### Screening crystals that contain ruthenium for a target formation energy

Among 11 crystals that contain ruthenium, I'm looking for one whose formation energy comes to -0.736 eV/atom, within 0.050 eV/atom. Method: PBE in Quantum ESPRESSO, one candidate per run. The mean atomic mass is already known for each candidate:

| candidate | structure | mean atomic mass (u) |
|---|---|---|
| Cu6PdRuN2 | P4/mmm | 61.7 |
| Ni2Ru3 | P-3m1 | 84.1 |
| Cu2Ru3 | P-3m1 | 86.1 |
| CoPtRu2Si8 | R-3m | 56.7 |
| TiNi3Ru3W | Pmm2 | 88.9 |
| Al4Ni2RhRu | R-3m | 53.7 |
| NaRu2BiO6 | P4mm | 53.0 |
| RuSi2 | P6/mmm | 52.4 |
| Ni3RuSi8 | P4/mmm | 41.8 |
| VRu | CsCl type | 76.0 |
| RuRe | P-3m1 | 143.6 |

The choice leans on earlier results for crystals that contain ruthenium, where a higher mean atomic mass has mostly meant a higher formation energy. Starting with NaRu2BiO6, the calculated formation energy is -1.034 eV/atom. That's too low, so next is a crystal with a higher mean atomic mass: Cu6PdRuN2, at 61.7 u. It gives 0.369 eV/atom. A linear estimate from the two most recent results suggests a mean atomic mass of approximately 54.8 u. The nearest remaining candidate is Al4Ni2RhRu, with 53.7 u, which yields -0.747 eV/atom. That matches the target of -0.736 eV/atom, and the search is done after three runs.